Crystals that contain cadmium: locating a crystal with a prescribed minimum direct gap

Among 15 crystals that contain cadmium, the aim was to find one with a minimum direct gap of 1.86 eV within 0.06 eV. The minimum direct gap was calculated for one candidate at a time with PBEsol in Quantum ESPRESSO.

Earlier calculations had given the formation energy of every candidate. These values are collected in the following table.

| candidate | structure | formation energy (eV/atom) |
|---|---|---|
| CdSb2O6 | P-31m | -1.40 |
| Mg2Cd2Te3Se | Fmm2 | -0.66 |
| Zn4CdS5 | R3m | -0.77 |
| MgZnCd2Te4 | P3m1 | -0.47 |
| Cd5TeSe4 | Imm2 | -0.51 |
| In2CdS4 | spinel | -0.64 |
| Cd4Te3Se | R3m | -0.40 |
| CdPbTeSe | P3m1 | -0.31 |
| Zn3Cd2Se5 | R3m | -0.60 |
| Be5CdSe6 | P3m1 | -0.69 |
| CdSnPbS3 | P3m1 | -0.51 |
| Mg3Cd2O5 | Immm | -2.04 |
| Be3CdO4 | Pm | -2.17 |
| Al2CdS4 | I-4 | -0.98 |
| ZnCd2S3 | P3m1 | -0.67 |

The choice was guided by earlier results for crystals that contain cadmium, in which a higher formation energy mostly went with a smaller minimum direct gap.

The initial candidate, ZnCd2S3, gave a minimum direct gap of 1.12 eV. The result was too low, so a crystal with a lower formation energy was chosen next: CdSb2O6, with a formation energy of -1.40 eV/atom. It gave 1.82 eV. This value agreed with the target of 1.86 eV within the tolerance, and the crystal was taken as the one sought.